The question considered here is at which pressure the density of Si4GeC5 (Cm) reaches 3.627 g/cm³, to within 0.010 g/cm³. It is answered by calculations with GFN1-xTB in tblite 0.8.0. Calculations can be performed only at the following settings: 0, 4, 8 and 12 GPa.

Starting at 0 GPa, one obtains 3.550 g/cm³. At this stage the result is too low. It is known that pressure raises the density, and the search therefore moves to 4 GPa, where the value is 3.620 g/cm³. It agrees with the target of 3.627 g/cm³ within the tolerance, which concludes the search.